The aim is to identify which of 15 crystals of space group R-3m has an elastic constant C12 of 159.5 GPa within 5.0 GPa. Candidates are calculated one after another with GFN1-xTB in tblite. Values of volume per atom from earlier calculations are given for each candidate in the following table.

| candidate | volume per atom (Å³) |
|---|---|
| CuAg3Br4 | 23.7 |
| Si5PbN8 | 9.8 |
| GeSn4 | 31.8 |
| ZnPb6Se7 | 25.5 |
| CuAg3Br2Cl2 | 21.8 |
| CuAg3I4 | 27.7 |
| Si5SnN8 | 9.3 |
| C | 8.6 |
| HfTi4N5 | 9.4 |
| TiSi5N8 | 8.9 |
| ZrTi4N5 | 9.3 |
| HfTi6C7 | 10.1 |
| Ti4MoC5 | 9.9 |
| Ag2ICl | 25.2 |
| Ti4VC5 | 9.4 |

For crystals of space group R-3m, it is known from earlier results that a larger volume per atom is mostly accompanied by a lower elastic constant C12. This trend is used to select the next candidate.

The first candidate is CuAg3I4, for which an elastic constant C12 of 47.0 GPa is obtained. This result is below the target, so a crystal with a smaller volume per atom is taken next: HfTi6C7, whose volume per atom is 10.1 Å³. It gives 158.4 GPa. This crystal is therefore accepted as the one looked for, and the search is concluded.